We look for the biaxial strain in the (10-10) plane that brings the band gap of AlGa3O6 (R3) to 3.40 eV within 0.02 eV, using PBEsol in Quantum ESPRESSO 7.5. The set of possible settings consists of -1.6, -0.8, 0, +0.8 and +1.6 % and nothing in between.

A first run at 0 % returns 3.32 eV. That is too low, and one run does not show which way to go, so we try +0.8 %. It gives 3.20 eV. A straight line through the last two runs reaches the target at about -0.53 %. The nearest available setting, -0.8 %, gives 3.40 eV. That is close enough to the target 3.40 eV, and the search ends. It takes three runs in total.

All runs from the steps above appear below, in the order of calculation.

| strain (%) | band gap (eV) |
|---|---|
| 0 | 3.32 |
| 0.8 | 3.20 |
| -0.8 | 3.40 |